Here we have 15 crystals that contain silicon, and we want the one whose effective electron mass is 0.346 mₑ, within 0.020 mₑ. We'll compute effective electron mass candidate by candidate with r2SCAN in VASP 6.6.1. Let's start from what we have: the minimum direct gap of every candidate, known from earlier calculations.

```
candidate       structure  minimum direct gap (eV)
Cd4SiSnO8           F-43m                    1.147
ZnCdSiGeO6             R3                    3.362
ZnCuAgSiSe4           I-4                    0.715
NbCoSi       half-Heusler                    1.457
Y2Si2O7             Fd-3m                    5.650
MgSiP2              I-42d                    1.620
ZrSiC2                R3m                    1.305
Si7PbC8             F-43m                    1.856
Si2SnO6              C222                    3.990
Si4PbC5                Cm                    1.398
Ag2HgSiTe3S            Cm                    0.634
Si9Pb                 I-4                    1.301
Rb4SiO4               P-1                    3.296
ZnCuAgSiS4            I-4                    1.556
SiGeO4               Imm2                    4.928
```

In crystals that contain silicon, the trend from earlier results is that the effective electron mass is mostly larger where the minimum direct gap is larger. We'll let that guide the choice.

We begin with Ag2HgSiTe3S and get an effective electron mass of 0.139 mₑ.

Too low. Next is Si7PbC8, whose minimum direct gap is larger at 1.856 eV, and it gives 0.445 mₑ.

A linear estimate from the last two runs points to a minimum direct gap of around 1.461 eV. So next is NbCoSi, at 1.457 eV, and the result is 0.233 mₑ.

From a straight line through the last two results, the target sits at about 1.670 eV in minimum direct gap. Nearest of the remaining candidates is MgSiP2 (1.620 eV), which gives 0.347 mₑ.

That matches the target of 0.346 mₑ within the tolerance, so this crystal is the one we wanted.